The question is which of 13 crystals that contain praseodymium has a formation energy of -0.604 eV/atom, within 0.100 eV/atom. The formation energy is calculated with PBEsol in VASP, one candidate at a time.

Values of the volume per atom from earlier calculations are available for all candidates and are given in the table.

| candidate | structure | volume per atom (Å³) |
|---|---|---|
| CePrH4 | R-3m | 13.070 |
| Pr2CuO4 | I4/mmm | 12.788 |
| Pr2TiZnO6 | Fm-3m | 11.682 |
| PrGaO3 | cubic perovskite | 11.267 |
| PrPt3 | Cu3Au type | 17.259 |
| Pr2O3 | P6/mmm | 20.182 |
| Pr2O3 | P-3m1 | 14.500 |
| Li2PrAl2 | P4/nmm | 20.469 |
| Pr3InO | Pm-3m | 22.556 |
| Pr2MnN2Cl2 | I4/mmm | 16.281 |
| PrTaTe | P4/nmm | 23.348 |
| Pr2SnPb2 | P4/mbm | 29.765 |
| PrCdAu2 | Heusler | 21.280 |

Earlier results for crystals that contain praseodymium show that those with a larger volume per atom mostly have a higher formation energy, and this trend guided the choice.

The initial candidate, Pr2TiZnO6, has a calculated formation energy of -2.844 eV/atom. As the value is below the target, PrCdAu2 is chosen next for its larger volume per atom of 21.280 Å³, and it gives -0.560 eV/atom. Its result meets the target of -0.604 eV/atom within the tolerance, which identifies it as the crystal sought.